The study seeks the pressure at which La2AlGaO6 (R-3) has a mean nearest-neighbour distance of 2.02 Å, within 0.01 Å. We run PBE in VASP to find it. Runs are available at 0, 5, 10, 15 and 20 GPa and at no other setting.

The search begins at 0 GPa, which gives 2.04 Å.

It is known that pressure usually brings the atoms closer together. As the present result is too high, the search continues with 5 GPa and finds 2.02 Å. That meets the target of 2.02 Å: 5 GPa gives 2.02 Å, and the search ends after two runs.